At which strain along [0001] under uniaxial stress does ZrN (NiAs type) have a maximum zone-centre phonon frequency without LO shift of 473 cm⁻¹, within 1 cm⁻¹? We answer this question with r2SCAN calculations in VASP. The calculations are possible at -1, -0.5, 0, +0.5 and +1 % and at no other setting.

The first run, at 0 %, gives 467 cm⁻¹. This is too low, and one run does not show which way to move, so we make a second run at +0.5 %. It gives 461 cm⁻¹. The last two runs suggest, by a straight line, that the target lies at about −0.50 %. We therefore run at −0.5 %, the closest available choice, and get 473 cm⁻¹. At −0.5 % we obtain 473 cm⁻¹, which matches the target of 473 cm⁻¹ within the tolerance, after three runs in total.